Task: which of 12 crystals that contain zinc has a formation energy of -1.65 eV/atom, within 0.08 eV/atom? We calculate the formation energy with MACE-MPA-0 in MACE 0.3.16, one candidate at a time.

Earlier calculations provide one more number per candidate, the mean nearest-neighbour distance. See the table.

\begin{tabular}{lrr}
\hline
candidate & structure & mean nearest-neighbour distance (Å) \\
\hline
Zn3TeO2 & Cmc2\_1 & 2.134 \\
TiZn2SnO6 & R3 & 1.978 \\
ZrZnNi4 & F-43m & 2.529 \\
Mg5Zn3O8 & R3m & 2.136 \\
MgZn4O5 & P3m1 & 1.999 \\
ZnPt6Sn & P4/mmm & 2.793 \\
Zn2GeO3 & P3m1 & 2.018 \\
Zr3Zn & P6\_3/mmc & 2.972 \\
Zn4TeS3 & Cm & 2.403 \\
MgZnGeO4 & C2/m & 1.876 \\
ZnSb & Pbca & 2.688 \\
ZnCdGe2O4 & Pm & 2.035 \\
\hline
\end{tabular}

For crystals that contain zinc, earlier results show that a larger mean nearest-neighbour distance mostly goes with a higher formation energy. We use this to pick the next candidate.

We start with ZnSb. Its formation energy comes out as -0.02 eV/atom. This is too high. So we pick a crystal with a smaller mean nearest-neighbour distance: TiZn2SnO6, with 1.978 Å. It gives -2.07 eV/atom. A straight line through the last two results puts the target at a mean nearest-neighbour distance of about 2.123 Å. Of the crystals left, Zn3TeO2 comes nearest, with 2.134 Å. It gives -1.06 eV/atom. A linear estimate from the last two results gives a mean nearest-neighbour distance of about 2.043 Å. Among the crystals left, ZnCdGe2O4 is nearest, at 2.035 Å. It gives -1.21 eV/atom. The value is above the target. So the next crystal should have a smaller mean nearest-neighbour distance. MgZn4O5 has 1.999 Å, and it gives -1.81 eV/atom. The value is below the target. So the next crystal should have a larger mean nearest-neighbour distance. Zn2GeO3 has 2.018 Å, and it gives -1.31 eV/atom. We made six runs toward the target of -1.65 eV/atom. None of them found the wanted crystal. By the search rule and these results, its mean nearest-neighbour distance should be between 1.999 Å and 2.018 Å. There is no untried candidate in this range. The closest was MgZn4O5, with -1.81 eV/atom.